In this example we had 15 crystals of space group R3m and wanted to find one with a band gap of 3.041 eV, within 0.200 eV. We calculated the band gap with SCAN in GPAW, one candidate at a time. For each candidate, the mean nearest-neighbour distance was available from earlier calculations, and we gathered these values into the table below.

```
candidate  mean nearest-neighbour distance (Å)
KNO3                                     1.550
Ga2AsP                                   2.393
K2TaNbO6                                 2.074
KPO3                                     1.730
KNbO3                                    2.045
KAsCO                                    1.747
Cd2TeSe                                  2.690
SrHfO3                                   2.179
SrZrO3                                   2.180
HfSiC2                                   1.965
Si3Ge                                    2.363
KCNO                                     1.588
GaInSbAs                                 2.548
SrTiO3                                   2.049
ScCdPS                                   2.492
```

Among crystals of space group R3m, a larger mean nearest-neighbour distance had mostly gone together with a smaller band gap in earlier results. This pattern helped us decide which candidate to try.

We started with Cd2TeSe. Its band gap was 0.548 eV. This was too low, so next we chose a crystal with a smaller mean nearest-neighbour distance: SrTiO3, whose mean nearest-neighbour distance is 2.049 Å. It gave 2.555 eV. The last two results defined a straight line, which met the target at a mean nearest-neighbour distance of about 1.894 Å. We chose HfSiC2 (1.965 Å) as the closest match and obtained 1.571 eV. The calculation for HfSiC2 moved away from the target. This went against the rule of thumb, so the mean nearest-neighbour distance did not tell the whole story. The search continued. Since the value was too low, the next candidate needed a smaller mean nearest-neighbour distance. We took KCNO (1.588 Å), which gave 4.850 eV. From a linear estimate through the last two points, the target lay near a mean nearest-neighbour distance of 1.796 Å. The nearest candidate left was KAsCO, with 1.747 Å. Its result was 3.172 eV. Since this matched the target of 3.041 eV closely enough, we had found the crystal we wanted.